Which of 13 crystals of space group P4/mmm has a mean nearest-neighbour distance of 2.0153 Å, within 0.0500 Å? To answer this, candidates are calculated one after another using PBEsol in Quantum ESPRESSO 7.5. The search is guided by the mean atomic mass, which is already known for all candidates:

```
candidate   mean atomic mass (u)
BaSrO4                        48
CsK                           86
MnFePt2                      125
Cs2AgAsBr6                    93
Cr2FeRuN                      55
BaPbF4                        70
Rb4HCl3                       56
CrMoO6                        30
NiPd                          83
CoCuW2                       123
Sr2LiAuO4                     55
BaSn2PbO6                     68
KLaHf2S6                      73
```

In earlier work on crystals of space group P4/mmm, those with a higher mean atomic mass were mostly found to have a larger mean nearest-neighbour distance. Candidates are picked with this in mind.

1. MnFePt2 is taken first, and its mean nearest-neighbour distance is 2.6619 Å.
2. The result lies above the target. The next choice, CsK, has a lower mean atomic mass of 86 u and gives 4.8267 Å.
3. The rule of thumb fails for CsK, whose result lies further from the target, so the mean atomic mass cannot be all that matters. The search continues from here. Since the result is above the target, CrMoO6 is chosen next for its lower mean atomic mass of 30 u. Its result is 1.8269 Å.
4. This is too low, so a crystal with a higher mean atomic mass comes next: BaSrO4, whose mean atomic mass is 48 u. It gives 1.8609 Å.
5. Since the result is below the target, Cr2FeRuN is chosen next for its higher mean atomic mass of 55 u. Its result is 2.0103 Å.

This meets the target of 2.0153 Å to within tolerance, and the search among the crystals ends.